### Which value of the strain along [001] under uniaxial stress brings GaInCu2Se4 (I-4) to the wanted volume per atom

My goal was a volume per atom of 24.197 Å³ for GaInCu2Se4 (I-4), within 0.010 Å³, by adjusting the strain along [001] under uniaxial stress. I did the calculations in UPET 0.3.1 at the PET-OMat-S level. Of all the settings, only 0, +1.5, +3 and +4.5 % are open to me for runs.

My first run, at 0 %, gave 23.957 Å³. The last result was too low, and since stretching a crystal usually gives it more volume, +3 % was the sensible next setting. That run gave 24.119 Å³. A linear estimate from the two latest runs gives about +4.4 %. The nearest available setting is +4.5 %, and there the result was 24.201 Å³. This is close enough to 24.197 Å³, and the search ended with that run.